The task: find the biaxial strain in the (001) plane that gives Al6CoPtRu4 (P4/mmm) a strain normal to the plane of −0.38 %, within 0.09 %. We use PET-OMat-S in UPET 0.3.1. Only the settings -1, -0.5, +0.5 and +1 % are available for a run, and the search stays within them.

Starting at −1 %, we find 0.91 %.

So far the value is too high. We know that a crystal that is stretched in a plane usually gets thinner across it. This points to −0.5 % as the next setting, and it yields 0.44 %.

A straight line through the last two runs reaches the target at about +0.37 %. The nearest available setting is +0.5 %, and it gives −0.42 %.

This lies within the tolerance, so the search stops after three runs.